# Tuning the uniaxial stress of Mo4Se7S (Cm) through the strain along [010] under uniaxial stress

The question here is which strain along [010] under uniaxial stress brings the uniaxial stress of Mo4Se7S (Cm) to -1.5 GPa within 0.3 GPa, and we address it with PET-OMat-S+D3(BJ) in UPET 0.3.1. Runs were possible at -1.6, -0.8, +0.8 and +1.6 % and at no other settings, which limits the question to these points.

The search opens with a run at -1.6 %, which gives -2.7 GPa. The value so far was too low. Because more stretching needs more tensile stress, the next run used +0.8 %, which gave 1.3 GPa.

Drawing a straight line through the last two results places the target near -0.88 %. The run at -0.8 %, the nearest possible setting, gives -1.3 GPa. The result falls within the tolerance, which ends the search after three runs.